Finding a crystal with a chosen electron affinity among films that contain oxygen

Among 11 films that contain oxygen, we seek one whose electron affinity equals 4.566 eV within 0.200 eV, evaluating the candidates one after another with r2SCAN in the unnamed code. All structures had previously been relaxed with PBE, a different method from the one used for the properties.

For each candidate, the band gap has already been calculated, and these values are collected in the following table.

| candidate | crystal structure | film | band gap (eV) |
|---|---|---|---|
| YTaO4(001) | P2_1 | 10.8 Å | 2.95 |
| MgZn3O4(11-20) | R-3m | 6.1 Å | 0.93 |
| KLaHf2O6(100) | Imm2 | 11.7 Å | 4.21 |
| Li2VO3(010) | Cc | 8.5 Å | 0.45 |
| NaLaO2(110) | – | 8 Å, La at the surface | 2.18 |
| GeO2(110) | rutile | 6.3 Å | 2.27 |
| SrMgO2(001) | Pnma | 5.7 Å | 3.41 |
| Mg3Zn4Cd2O9(010) | – | 15 Å, Cd at the surface | 1.30 |
| Cu2P2O7(110) | C2/m | 15.6 Å | 0.51 |
| MgZn3Cd2O6(100) | C2 | 10.1 Å | 1.35 |
| MgCoO2(100) | Pmn2_1 | 4.9 Å | 0.77 |

Among films that contain oxygen, a larger band gap has mostly gone with a smaller electron affinity in earlier results, which helped direct the search. Starting with MgZn3O4(11-20), the calculated electron affinity is 4.330 eV. With the result too low, the search moves to MgCoO2(100), whose band gap of 0.77 eV is smaller, and obtains 3.248 eV. The result for MgCoO2(100) moved away from the target, against the rule of thumb, so the band gap is not all that counts. The search continues. To raise the result, we choose a crystal with a smaller band gap, Li2VO3(010) at 0.45 eV, which gives 4.429 eV. That places it within the tolerance, and the search concludes after three runs.